At what pressure does the Fermi velocity of Ir (fcc) reach 7.972 ×10⁵ m/s, within 0.020 ×10⁵ m/s? Calculations with PBEsol in Quantum ESPRESSO answer this question. Only the settings 0, 4, 8 and 12 GPa can be computed.

The first run, at 4 GPa, gives 8.016 ×10⁵ m/s.

The result lies above the target. A single run cannot reveal the trend, so the next run is at 0 GPa. The value there is 7.904 ×10⁵ m/s.

The search therefore finds no suitable setting. The target of 7.972 ×10⁵ m/s lies between the results of the adjacent settings 0 GPa and 4 GPa. Both lie outside the tolerance. The closer one is 4 GPa, which yields 8.016 ×10⁵ m/s. Interpolating linearly between the two gives about 2.4 GPa.